Searching crystals of space group Pnma that contain silicon for a target Young's modulus

We search 9 crystals of space group Pnma that contain silicon for a Young's modulus of 174 GPa, allowing 4 GPa. One candidate at a time is calculated with PBEsol in Quantum ESPRESSO. Earlier calculations give the formation energy of each candidate:

| candidate | formation energy (eV/atom) |
|---|---|
| TiSi | -0.8560 |
| HfPdSi | -1.0303 |
| ZrSi | -1.0288 |
| ZrPtSi | -1.2406 |
| PdSi | -0.6186 |
| TiPtSi | -1.0798 |
| LaSi | -0.7755 |
| ZrPdSi | -1.0867 |
| HfPtSi | -1.1726 |

For crystals of space group Pnma that contain silicon, earlier results link formation energy and Young's modulus: where the formation energy is higher, the Young's modulus is mostly lower. This trend guides the choice.

We start with ZrPtSi and obtain 281 GPa. This is too high, so the next candidate has a higher formation energy: TiSi, at -0.8560 eV/atom. It gives 259 GPa. Too high, so we move to a higher formation energy. For PdSi, with -0.6186 eV/atom, the result is 176 GPa. This crystal is the one sought, and the search ends.